Which of 12 crystals that contain molybdenum has a formation energy of -0.2605 eV/atom, within 0.0400 eV/atom? The formation energy is calculated for one candidate at a time, with r2SCAN in GPAW 26.7.0.

The following table gives the known mean atomic mass of every candidate.

<table>
<tr><th>candidate</th><th>mean atomic mass (u)</th></tr>
<tr><td>TaNbMo2P4 (Amm2)</td><td>73.71</td></tr>
<tr><td>WMoSbAsP2 (Pm)</td><td>89.74</td></tr>
<tr><td>NbMo (R-3m)</td><td>94.43</td></tr>
<tr><td>W3Mo (Ama2)</td><td>161.87</td></tr>
<tr><td>TaNb4W2Mo3 (Amm2)</td><td>120.81</td></tr>
<tr><td>W3MoO12 (Amm2)</td><td>52.47</td></tr>
<tr><td>Nb2CrMoN2 (P4mm)</td><td>60.30</td></tr>
<tr><td>Ta3Nb4W2Mo (Amm2)</td><td>137.81</td></tr>
<tr><td>Pd7PtMo4 (C2)</td><td>110.32</td></tr>
<tr><td>W2MoN3 (Amm2)</td><td>84.28</td></tr>
<tr><td>Nb3AlAgMo3 (Pmm2)</td><td>87.68</td></tr>
<tr><td>Ti4NbW2MoSi8 (Amm2)</td><td>60.79</td></tr>
</table>

Among crystals that contain molybdenum, a higher mean atomic mass has mostly been found together with a higher formation energy in earlier results. The search makes use of this. The calculation for W3Mo, the first candidate, yields 0.0999 eV/atom. Since the value lies above the target, Ta3Nb4W2Mo follows, with its lower mean atomic mass of 137.81 u. It yields -0.0450 eV/atom. According to a straight line through the last two points, the target lies at a mean atomic mass of about 102.03 u. The remaining candidate closest to this is NbMo (94.43 u), giving 0.2641 eV/atom. Against expectation, the result for NbMo is further from the target than before. Other factors besides the mean atomic mass must play a role. We continue. Since the value lies above the target, TaNbMo2P4 follows, with its lower mean atomic mass of 73.71 u. It yields -0.8616 eV/atom. A linear estimate from the last two results suggests a mean atomic mass of about 84.77 u. The closest remaining candidate is W2MoN3, at 84.28 u, which yields -0.2543 eV/atom. The result falls within the tolerance, and the search among the crystals stops here after five runs.